# Finding a target effective hole mass among crystals of two elements

Target: an effective hole mass of 0.736 mₑ, tolerance 0.010 mₑ, among 11 crystals of two elements. The calculations use MS2 in GPAW 26.7.0 and treat one candidate at a time.

The table lists the band gap of every candidate, taken from earlier calculations.

<table>
<tr><th>candidate</th><th>structure</th><th>band gap (eV)</th></tr>
<tr><td>GaSb</td><td>zinc blende</td><td>0.4</td></tr>
<tr><td>CaSe</td><td>rock salt</td><td>2.5</td></tr>
<tr><td>Na3Sb</td><td>Fm-3m</td><td>1.0</td></tr>
<tr><td>AlP</td><td>zinc blende</td><td>2.0</td></tr>
<tr><td>TlCl</td><td>CsCl type</td><td>2.1</td></tr>
<tr><td>SrSe</td><td>rock salt</td><td>2.6</td></tr>
<tr><td>GaAs</td><td>zinc blende</td><td>0.9</td></tr>
<tr><td>Na2Te</td><td>antifluorite</td><td>2.7</td></tr>
<tr><td>AlSb</td><td>zinc blende</td><td>1.5</td></tr>
<tr><td>SiSn</td><td>wurtzite</td><td>0.6</td></tr>
<tr><td>SiSn</td><td>zinc blende</td><td>0.9</td></tr>
</table>

For crystals of two elements, earlier results link a larger band gap to a larger effective hole mass in most cases. The search uses this to pick candidates.

The first candidate is SiSn (wurtzite), with an effective hole mass of 0.163 mₑ. The value is too low. Next comes Na2Te, with a larger band gap of 2.7 eV, and it gives 0.737 mₑ. This is the crystal sought. The search takes two runs in all.